At what pressure does Ag (fcc) have a Fermi velocity of 14.30 ×10⁵ m/s, to within 0.01 ×10⁵ m/s? I find out with calculations in FLEUR, using PBE. The structures used here had been relaxed beforehand with PBEsol, not with the method of the calculations themselves. Calculations can be done at 0, 1.5, 3 and 4.5 GPa and at no other settings.

A first calculation at 0 GPa yields 14.19 ×10⁵ m/s.

The first run used a setting at one end of the available range, and its result was too low. Only the settings on one side of it are left, so I run 3 GPa next. It gives 14.30 ×10⁵ m/s.

This meets the target of 14.30 ×10⁵ m/s within the tolerance, so no further run is needed.